Problem: which of 9 crystals that contain arsenic has a shear modulus of 50.1 GPa, within 0.8 GPa? The shear modulus is calculated with r2SCAN+D3(BJ)-ATM in the unnamed plane-wave code, one candidate at a time.

The table gives the formation energy of the candidates, taken from earlier calculations.

| candidate | formation energy (eV/atom) |
|---|---|
| AsPO4 (Cmcm) | -1.685 |
| Al2In2SbAsP2 (Pmm2) | -0.399 |
| Al3AsP2 (Cmc2_1) | -0.684 |
| Al3As2P (Cmc2_1) | -0.643 |
| Ga2SbAs (P3m1) | -0.278 |
| In4SbAs3 (P-43m) | -0.313 |
| Al6As5P (P31m) | -0.623 |
| AlGa2As2P (P3m1) | -0.519 |
| In4SbAsP2 (Pmm2) | -0.295 |

Among crystals that contain arsenic, a higher formation energy has mostly gone with a lower shear modulus in earlier results. The search uses this as a guide. Al3As2P is calculated first and gives 45.9 GPa. Too low, so a lower formation energy is chosen: Al3AsP2, at -0.684 eV/atom. Result: 48.0 GPa. To raise the result, AsPO4 is taken next, with a lower formation energy of -1.685 eV/atom. It gives 49.7 GPa. This crystal meets the target 50.1 GPa within the tolerance, so it is the one sought. The search ends after three runs.